# Screening crystals of space group P3m1 for a target net spin moment per atom

Here the candidates are 13 crystals of space group P3m1, and the target is a net spin moment per atom of 0.86 μB within 0.05 μB. We compute it with PBEsol in the unnamed code for one crystal at a time.

Before starting, it helps to collect what earlier calculations tell us about the mean nearest-neighbour distance of each candidate:

```
candidate     mean nearest-neighbour distance (Å)
Mn3Ni2PtSb3                                2.5227
Fe3Co10Pt                                  2.4466
ZrCrCN                                     2.1364
MgCd2NiO4                                  2.0229
Mn5Co9                                     2.3974
CoNi3Cu8Ag4                                2.5166
Co3NiCu8Ag4                                2.5194
Co2CuW                                     2.4824
Zr2HfTaFe8                                 2.5451
KErZnH6                                    1.9128
Mg3Zn2CuO6                                 1.9616
Mn3Au2PtSb3                                2.6920
TbYZr2Cu4Ru4                               2.6798
```

In earlier work on crystals of space group P3m1, crystals with a larger mean nearest-neighbour distance mostly had a larger net spin moment per atom. We rely on this trend, within crystals of space group P3m1, to pick the next candidate.

Starting with CoNi3Cu8Ag4, we find a net spin moment per atom of 0.17 μB.

With the value too low, the next choice is Mn3Au2PtSb3, which has a larger mean nearest-neighbour distance of 2.6920 Å and gives 1.52 μB.

The linear estimate through the last two points is a mean nearest-neighbour distance of about 2.6062 Å. We calculate Zr2HfTaFe8, whose mean nearest-neighbour distance of 2.5451 Å is closest, and get 0.85 μB.

That makes it the crystal we set out to find.